# The lattice parameter a of Si (diamond) as a function of share of Si replaced by Ge

Using PET-OMat-S in UPET, we search for the share of Si replaced by Ge at which Si (diamond) has a lattice parameter a of 5.4850 Å, to within 0.0060 Å. Calculations are available only at 0, 12.5, 50, 75 and 100 %.

Starting at 75 %, we obtain 5.6773 Å. Since the result exceeds the target and the direction of change is not yet known, a second run follows at 100 %, yielding 5.7684 Å. Drawing a straight line through the last two results gives about 22 % for the target. At 12.5 %, the nearest setting available, the result is 5.4974 Å. The change went the right way but fell short. Continuing to 0 % gives 5.4668 Å. The target of 5.4850 Å lies between the results for 0 % and 12.5 %, which are neighbouring settings, but neither is within the tolerance. The closer one is 12.5 %, with 5.4974 Å. Linear interpolation between the two reaches the target at about 7 %.

The following table summarizes all runs in the order in which they were carried out.

| share replaced (%) | a (Å) |
|---|---|
| 75 | 5.6773 |
| 100 | 5.7684 |
| 12.5 | 5.4974 |
| 0 | 5.4668 |